Setting the volume per atom of WMoO5 (Amm2) by biaxial strain in the (100) plane

Target: a volume per atom of 13.200 Å³ ± 0.020 Å³ for WMoO5 (Amm2). Setting varied: biaxial strain in the (100) plane. Method: PBE in CP2K 2026.2. Runs are available only at -1.5, -1, -0.5 and 0 %.

The search starts at -1.5 %, where the value is 12.958 Å³.

The result so far is too low. Since stretching a crystal usually gives it more volume, the next run uses -0.5 %, which gives 13.208 Å³.

This meets the target of 13.200 Å³ within the allowed deviation. No further runs are needed.